### Worked solution: matching the volume per atom of ZrW2S6 (P3m1) by choice of biaxial strain in the (0001) plane

I want the biaxial strain in the (0001) plane at which ZrW2S6 (P3m1) has a volume per atom of 18.44 Å³, to within 0.02 Å³. To find it, I run PBE+D3(BJ) calculations in VASP 6.6.1. The settings available to me are -1.5, -1, -0.5 and 0 %, and nothing in between.

I start at -1 %, which gives 18.15 Å³. -0.5 % is the next setting I try, because the value is too low and stretching a crystal usually gives it more volume. It yields 18.30 Å³. The straight line through the last two runs crosses the target at about -0.03 %. I therefore calculate at 0 %, the nearest setting, which yields 18.45 Å³. That is close enough to the target of 18.44 Å³, and I stop.